What we set out to find was the share of Ga replaced by Al that brought the onset of strong absorption of Ga2TeSeS (Cc) to 3.83 eV within 0.02 eV, using r2SCAN (shifted to the HSE12 gap) calculations in VASP. Only the settings 0, 25, 50, 75 and 100 % are admissible for the calculations.

At 100 %, the starting point, the calculation gave 3.95 eV.

That first run, at the outermost setting, gave a value that was too high. Nothing lay past it, so we went the other way to 75 %, and the result was 3.84 eV. That was within the tolerance, so we stopped there.